## Adjustment of strain along [110] under uniaxial stress to obtain a given volume per atom in NbAl3 (I4/mmm)

This section determines the strain along [110] under uniaxial stress at which the volume per atom of NbAl3 (I4/mmm) reaches 15.872 Å³, within 0.020 Å³. The question is answered by calculations with PET-MAD-S 1.6 in UPET. Calculations can be performed only at the following settings: -2, -1, 0, +1 and +2 %.

A first calculation is carried out at 0 % and returns 15.763 Å³. The result so far is too low. The relation that stretching a crystal usually gives it more volume determines the side on which the search continues, and the calculation at +2 % yields 16.000 Å³. A straight line through the last two runs reaches the target at about +0.9 %. The nearest available setting is +1 %, which gives 15.883 Å³. The value falls within the accepted tolerance, which brings the search to an end after three runs.